The goal is to find, among 12 crystals with the spinel structure, a crystal whose maximum zone-centre phonon frequency without LO shift is 235 cm⁻¹ to within 20 cm⁻¹. The maximum zone-centre phonon frequency without LO shift was computed with PET-OMat-S in UPET, candidate by candidate.

Earlier calculations give the following volume per atom for the candidates:

\begin{tabular}{lr}
\hline
candidate & volume per atom (Å³) \\
\hline
K2WO4 & 18.7 \\
ZrFe2O4 & 12.6 \\
Ga2FeO4 & 11.1 \\
CrGa2O4 & 11.3 \\
MnIn2O4 & 13.8 \\
ZnCr2Te4 & 26.7 \\
Cr2NiS4 & 16.4 \\
ZnAl2S4 & 18.3 \\
AlRu2O4 & 10.7 \\
HfFe2O4 & 12.4 \\
TiNi2O4 & 10.6 \\
Ni2AgTe4 & 24.6 \\
\hline
\end{tabular}

For crystals with the spinel structure, earlier results suggest that those with a larger volume per atom mostly have a lower maximum zone-centre phonon frequency without LO shift. That helps narrow down which candidate to try.

The first calculation is for ZrFe2O4. It gives 711 cm⁻¹.

Since the result is above the target, I picked a crystal with a larger volume per atom, Ni2AgTe4 with 24.6 Å³, and got 217 cm⁻¹.

It's within the tolerance, so this is the one. Total: two runs.